Calculations with PBE+D3(BJ) in VASP were run one candidate at a time to find which of 12 crystals of space group Cm gives a formation energy of −0.94 eV/atom within 0.04 eV/atom. The volume per atom of each candidate was already known from earlier calculations and is listed below.

```
candidate    volume per atom (Å³)
AlB5P2N4                   12.226
MgCdBr2Cl2                 25.791
GaIn3S4                    24.968
W4Se7S                     19.568
ZrMo2S6                    18.257
VGaAs2I2                   25.551
WMo3Se2S6                  17.928
Si6GeSn5                   27.904
Ti2As3P2Br3                21.877
GaInTeSe                   29.636
Mo4Se5S3                   18.816
InBi2Sb3Te9                31.927
```

The candidates were ordered using a trend found in earlier results for crystals of space group Cm: those with a larger volume per atom mostly had a higher formation energy. Run one was done for InBi2Sb3Te9 and gave −0.18 eV/atom. To bring the value down, a smaller volume per atom was needed. Ti2As3P2Br3, at 21.877 Å³, was calculated and returned −0.48 eV/atom. The value was above the target. WMo3Se2S6 followed, with a smaller volume per atom of 17.928 Å³, and yielded −0.91 eV/atom. This crystal fulfilled the target, −0.94 eV/atom, and the search ended after three runs.